You vary the pressure for Co3Ru3WMo (P-6m2) until its density of states near the Fermi level comes to 0.803 states/eV per atom within 0.004 states/eV per atom. The calculations run in FLEUR MaX-R8.1 with PBEsol. Before these calculations, another method, PBE, relaxed the structures. For this task, you pick your runs from 0, 5, 10 and 20 GPa and from nothing else.

The search begins at 0 GPa, which gives 0.828 states/eV per atom. The first value is too high, and the setting behind it already lies at the edge of the range. The remaining candidates all lie on one side, and 10 GPa comes next. It yields 0.780 states/eV per atom.

A straight line through the two latest points meets the target at roughly 5.2 GPa. At 5 GPa, the nearest setting, the result is 0.803 states/eV per atom. With this result the search is complete.